**Searching films with (010) faces that contain sulfur for a crystal with the wanted surface energy**

The task is to find, among 11 films with (010) faces that contain sulfur, one whose surface energy is 0.21 J/m², within 0.01 J/m². I calculate candidates one by one with PET-MAD-S 1.6 in UPET.

The table below lists the mean nearest-neighbour distance of each candidate from earlier calculations.

| candidate | crystal structure | film | mean nearest-neighbour distance (Å) |
|---|---|---|---|
| Cu2SnS3(010) | Cc | 5.7 Å | 2.2788 |
| Pb5Se2S3(010) | Immm | 12.2 Å | 2.7568 |
| Li2LuBiS4(010) | C2/m | 3.8 Å | 2.4084 |
| CdBiS2Br(010) | C2/m | 4.0 Å | 2.5813 |
| Cs2Rb2Se3S3(010) | Cm | 11.9 Å | 2.7004 |
| Ge5Te4S(010) | Cm | 4.2 Å | 2.6435 |
| Cu2SiSeS2(010) | Imm2 | 11.0 Å | 2.1817 |
| Hg3SeS2(010) | Cm | 6.3 Å | 2.5348 |
| Cd2HgSeS2(010) | Cm | 4.1 Å | 2.4865 |
| Zn3Hg2SeS4(010) | Imm2 | 5.9 Å | 2.3654 |
| Zn2CdHgS4(010) | Cm | 3.9 Å | 2.3068 |

Among films with (010) faces that contain sulfur, a larger mean nearest-neighbour distance mostly goes with a lower surface energy, according to earlier results. That guides which candidate I try.

1. The first candidate is Cd2HgSeS2(010), with a surface energy of 0.30 J/m².
2. The value is too high. Next is Ge5Te4S(010), with a larger mean nearest-neighbour distance of 2.6435 Å, and it gives 0.21 J/m².

Ge5Te4S(010) meets the target with 0.21 J/m², after two runs.